### Finding a crystal with a chosen band gap among crystals of four elements

We search 11 crystals of four elements for a band gap of 4.36 eV. The tolerance is 0.20 eV. Candidates are calculated one at a time with LAK in VASP. Before these calculations, all structures had been relaxed with r2SCAN.

The table gives the known mean atomic mass of each candidate:

```
candidate   structure  mean atomic mass (u)
ScAlBi2O6      P4/mmm                  58.6
Ta6AlGeC4       P-6m2                 102.8
Sc2TaNbO8          P2                  41.0
NiPd2IrSi8       P2/m                  57.4
KGa2AuTe4         I-4                 110.7
KTiTlF6          P3m1                  45.0
HfSi2GeO8        C222                  36.3
Sn4Te2SeS        C2/m                 105.1
Y2TaN3O          Immm                  59.5
SrAl2GaAs        P3m1                  57.2
In4As2PN          I-4                  81.8
```

The trend holds within crystals of four elements. Earlier results link a higher mean atomic mass to a smaller band gap in most cases. So the mean atomic mass guides the choice. First candidate: ScAlBi2O6, with a band gap of 1.58 eV. Below the target, so we move to a lower mean atomic mass. HfSi2GeO8 (36.3 u) yields 4.57 eV. Drawing a straight line through the last two results gives about 37.9 u for the mean atomic mass. Of those left, Sc2TaNbO8 (41.0 u) is nearest: 4.30 eV. The target was 4.36 eV. This crystal meets it, so the search stops here.